This section follows a search for the strain along [110] under uniaxial stress at which the volume per atom of K4NiPtH4 (P4/mmm) equals 19.477 Å³ within 0.020 Å³, using MACE-MPA-0+D3(BJ) in MACE 0.3.16. We cannot choose the setting freely, because runs are possible only at -3, -2, -1 and 0 %.

At 0 %, the starting point, the result is 19.611 Å³. As stretching a crystal usually gives it more volume, and the present value is too high, the search moves towards -2 %. With this setting we obtain 19.353 Å³.

A linear estimate based on the last two runs places the target at roughly -1.0 %. At -1 %, the closest setting we can use, the result is 19.482 Å³. With this value inside the tolerance, the search is complete after three runs.

Each run mentioned above appears in the table that follows, in the sequence in which it was carried out.

<table>
<tr><th>strain (%)</th><th>volume per atom (Å³)</th></tr>
<tr><td>0</td><td>19.611</td></tr>
<tr><td>-2</td><td>19.353</td></tr>
<tr><td>-1</td><td>19.482</td></tr>
</table>